The candidates are 13 crystals that contain caesium, and the target is a maximum zone-centre phonon frequency without LO shift of 139.35 cm⁻¹, within 30.00 cm⁻¹. Calculations with PBE in the unnamed plane-wave code treat them one at a time. Values of the bulk modulus, known from earlier calculations, are given for each candidate in the table below.

| candidate | bulk modulus (GPa) |
|---|---|
| Cs3La3Si2Cl4 (Cc) | 18 |
| Cs4PBr (R-3m) | 8 |
| CsLiCrO4 (F-43m) | 34 |
| CsLiTa2O6 (Fm-3m) | 186 |
| CsS2O6 (R-3m) | 121 |
| CsScMo2O8 (P-3m1) | 23 |
| CsSe2O6 (Fd-3m) | 109 |
| CsF (rock salt) | 21 |
| CsAu3PCl (P3m1) | 11 |
| CsInWMoO8 (P3m1) | 22 |
| Cs2SnCl6 (Fm-3m) | 8 |
| CsLiMoO4 (F-43m) | 32 |
| Cs2Rb2BrCl3 (P4mm) | 15 |

Earlier results for crystals that contain caesium show that those with a higher bulk modulus mostly have a higher maximum zone-centre phonon frequency without LO shift, and this guides the choice of candidates.

CsLiCrO4 comes first and gives 913.88 cm⁻¹.

The next candidate, Cs4PBr, has a lower bulk modulus of 8 GPa, chosen because the last result was too high. Its result is 169.03 cm⁻¹.

The search therefore ends here, with this crystal as the one sought.